### Tuning the density of states near the Fermi level of TiTaNbCo9 (P4mm) through the biaxial strain in the (110) plane

The question here is which biaxial strain in the (110) plane brings the density of states near the Fermi level of TiTaNbCo9 (P4mm) to 1.192 states/eV per atom within 0.006 states/eV per atom. It is answered with PBEsol calculations in VASP. At settings other than -1.5, 0, +1.5 and +3 %, no runs could be done.

We start at 0 %, which gives 1.149 states/eV per atom. The value is too low. Since a single run does not show the direction, a second run follows at -1.5 %, giving 1.119 states/eV per atom.

From a straight line through the last two runs, the target should be reached near +2.1 %. The run at +1.5 %, the nearest available setting, gives 1.191 states/eV per atom. The result lies close enough to 1.192 states/eV per atom to count as a match, and the search stopped here.